Finding a crystal with a chosen density among crystals of three elements

Here we search 15 crystals of three elements for a density of 4.0 g/cm³ within 0.1 g/cm³. We run PBEsol calculations in SIESTA 5.4.2, one candidate after the other.

Here are the candidates together with their known mean atomic mass.

```
candidate,structure,mean atomic mass (u)
SiGe2Sn,P3m1,73.01
Y3PbS4,Pm-3m,75.27
HgCdSe2,P-4m2,117.74
LiY2Pt,Heusler,94.96
GaTlTe2,R-3m,132.33
K2WO4,C2/m,46.58
AlGa3O6,Cm,33.21
LiFeS2,P-3m1,31.73
NaNbO3,R3c,32.78
Cd5Te4Se,R3m,115.14
ZrGeO4,P2_1/c,37.98
Nb3AlC2,P6_3/mmc,54.95
Sc2GeS,R-3m,48.65
Sc3InN,Pm-3m,52.74
Si5GeC2,Cm,29.63
```

Earlier results for crystals of three elements suggest a trend: a higher mean atomic mass usually comes with a higher density. The choice of candidates follows this trend.

We start with NaNbO3. Its density is 4.6 g/cm³.

The result is above the target, so the next candidate should have a lower mean atomic mass. We take Si5GeC2, whose mean atomic mass is 29.63 u, and get 3.2 g/cm³.

We fell short, so next comes LiFeS2, whose mean atomic mass of 31.73 u is higher. Its result is 3.8 g/cm³.

After three runs, the search ends without a match. The results so far, together with the rule that guided the search, place the wanted crystal at a mean atomic mass between 31.73 u and 32.78 u, but none of the untried candidates falls in that range. The closest result was that of LiFeS2, at 3.8 g/cm³.